We search 8 crystals of space group Cm for a minimum direct gap of 0.850 eV, within 0.050 eV, calculating one candidate at a time with MS2 in VASP. The calculations start from crystal structures that r2SCAN has already relaxed. We already know the mean atomic mass of every candidate, as the table shows.

```
candidate     mean atomic mass (u)
MgZnS2                        38.5
Ge3SnTe4                     105.9
ZnCd6Te6Se                   113.2
AlGa2As2P                     57.9
Al4AsP3                       34.5
Tl3AsSe2S                    125.4
Zn5HgTe6                     107.8
Al3Ga3Sb4As2                  77.2
```

For crystals of space group Cm, earlier results link a higher mean atomic mass to a smaller minimum direct gap in most cases. We let this steer the search.

We start with MgZnS2, whose minimum direct gap comes out at 3.332 eV. Since the value lies above the target, we move to a higher mean atomic mass and take Tl3AsSe2S, at 125.4 u. It yields 0.828 eV. This is the crystal we are looking for, so the search stops here.